For TiSi (Cmmm), the share of Ti replaced by Ta is sought at which its volume per atom comes to 16.0 Å³, within 0.1 Å³, by means of PW91 calculations performed with SIESTA 5.4.2. Calculations are available only at 0, 25, 50, 75 and 100 %, so the answer can be given only in terms of these settings.

The first setting tried is 50 %, which gives 15.4 Å³.

This is too low, and a single run does not show in which direction the setting should move, so a second run is made at 75 %, giving 15.7 Å³.

Since the step moved towards the target but did not reach it, the next run goes further in the same direction, to 100 %, and returns 15.9 Å³.

This falls within the tolerance around the target of 16.0 Å³, so the search closes after three runs.

The complete sequence of runs set out above is given in the table below, from the first calculation to the last.

```
share replaced (%)  volume per atom (Å³)
50                                  15.4
75                                  15.7
100                                 15.9
```